A formation energy of −1.15 eV/atom, to within 0.10 eV/atom, is sought among 16 crystals of space group I4/mmm. One candidate at a time is calculated with PBEsol in SIESTA 5.4.2.

Earlier calculations have given the mean nearest-neighbour distance for every candidate. These values are collected below.

```json
[
  {"candidate": "Na4Li2CdBr8", "mean nearest-neighbour distance (Å)": 2.8460},
  {"candidate": "RuMo2", "mean nearest-neighbour distance (Å)": 2.6623},
  {"candidate": "TlNi2S2", "mean nearest-neighbour distance (Å)": 2.4367},
  {"candidate": "SrCdFeBi", "mean nearest-neighbour distance (Å)": 2.9718},
  {"candidate": "PtRh3", "mean nearest-neighbour distance (Å)": 2.6963},
  {"candidate": "CsTi2P2", "mean nearest-neighbour distance (Å)": 2.7083},
  {"candidate": "Al2O3", "mean nearest-neighbour distance (Å)": 1.7736},
  {"candidate": "K2PdF4", "mean nearest-neighbour distance (Å)": 2.2332},
  {"candidate": "Lu2CuO4", "mean nearest-neighbour distance (Å)": 2.0698},
  {"candidate": "Fe2CoPt", "mean nearest-neighbour distance (Å)": 2.5773},
  {"candidate": "GaO", "mean nearest-neighbour distance (Å)": 2.0286},
  {"candidate": "Hf2Zn", "mean nearest-neighbour distance (Å)": 2.8633},
  {"candidate": "RuGe2", "mean nearest-neighbour distance (Å)": 2.6649},
  {"candidate": "Bi2SeO2", "mean nearest-neighbour distance (Å)": 2.5303},
  {"candidate": "Cu2Rh", "mean nearest-neighbour distance (Å)": 2.5229},
  {"candidate": "K2SnF4", "mean nearest-neighbour distance (Å)": 2.3668}
]
```

Earlier results for crystals of space group I4/mmm show that a larger mean nearest-neighbour distance mostly goes with a higher formation energy. This is used to guide the choice of candidates.

The first candidate is Lu2CuO4, and its formation energy comes out as −2.78 eV/atom. Since the result is too low, a larger mean nearest-neighbour distance is required. The candidate Bi2SeO2 (2.5303 Å) gives −1.10 eV/atom. The crystal looked for is thus identified, its result matching the target of −1.15 eV/atom.